### A survey of crystals of three elements for a target maximum zone-centre phonon frequency without LO shift

There are 13 crystals of three elements to choose from, and the aim is a maximum zone-centre phonon frequency without LO shift of 182 cm⁻¹, within 20 cm⁻¹. Each candidate's maximum zone-centre phonon frequency without LO shift is computed separately at the PET-OMat-S level in UPET.

The table below lists the bulk modulus of each candidate, taken from calculations carried out previously.

```
candidate  structure  bulk modulus (GPa)
TiTaN           Cmmm              237.53
TaRu6W        P4/mmm              275.79
Nd2Zn3Tl3       Pmmm               49.86
Nb6CN5          P2/m              279.60
InCuSn2        P-3m1               42.30
FeCo2Ni         Pmm2              175.10
NbMo5N6         C2/m              334.37
LuPtSn2       P4/mmm               97.31
CoSnSb2          R3m               48.40
ZrNb4N5         C2/m              265.57
Cu5RhMo2        Amm2              175.20
TiNbCu        P4/nmm              135.33
Mg5TeSe4       I-4m2               41.86
```

Among crystals of three elements, a higher bulk modulus has generally gone together with a higher maximum zone-centre phonon frequency without LO shift in earlier results. The search makes use of this.

The calculation for FeCo2Ni, the first candidate, yields 272 cm⁻¹.

As the result exceeds the target, the next candidate should have a lower bulk modulus. TiNbCu, with 135.33 GPa, yields 255 cm⁻¹.

This is too high, so a crystal with a lower bulk modulus is taken next: LuPtSn2, whose bulk modulus is 97.31 GPa. It gives 163 cm⁻¹.

This is the crystal that was looked for, and no further candidates need be examined.